## Finding the biaxial strain in its plane that gives WTe2 (single layer) the band gap we want

For WTe2 (single layer), we look for the biaxial strain in its plane that brings the band gap to 0.904 eV, within 0.020 eV. Each run uses LDA in FLEUR MaX-R8.1. The structures we start from come out of an earlier relaxation with PBE, not with the method used here. The settings we can actually compute are -1.5, -0.75, 0, +0.75 and +1.5 %, and that is the full list.

Running first at +0.75 %, we get 0.979 eV.

That lands above the target. To see which way to go, we run a second time at -0.75 % and get 1.135 eV.

A straight line through our last two results says about +1.47 %. We pick +1.5 %, the setting nearest to it, and get 0.910 eV.

That is within the tolerance, so we stop here after three runs.

Here are all the runs we just went through, in the order we made them.

| strain (%) | band gap (eV) |
|---|---|
| 0.75 | 0.979 |
| -0.75 | 1.135 |
| 1.5 | 0.910 |